Among 11 crystals of space group R3m, we want one whose Young's modulus is 28.5 GPa, within 7.0 GPa. The Young's modulus is calculated for each candidate in turn, with MACE-MPA-0 in MACE. The mean nearest-neighbour distance for each candidate is already known from earlier calculations:

\begin{tabular}{lr}
\hline
candidate & mean nearest-neighbour distance (Å) \\
\hline
HfCoSi2Ge2 & 2.403 \\
BaHfSe2 & 2.716 \\
TiV2Si2C5 & 1.922 \\
ZrNbSiN & 2.345 \\
AlInBiP & 2.530 \\
AlIn3Sb3As & 2.660 \\
Zn4CdHg3Se8 & 2.545 \\
Si7Ge3 & 2.383 \\
AlAgTe2 & 2.661 \\
Zn6CdO7 & 2.012 \\
Co2NiCu & 2.471 \\
\hline
\end{tabular}

Earlier results for crystals of space group R3m show that a larger mean nearest-neighbour distance mostly goes with a lower Young's modulus. We use that to guide the choice.

First up is HfCoSi2Ge2, with a Young's modulus of 143.9 GPa. That is too high, so we move to a crystal with a larger mean nearest-neighbour distance: AlAgTe2, at 2.661 Å. It gives 24.0 GPa. So this is the one, and the search ends here.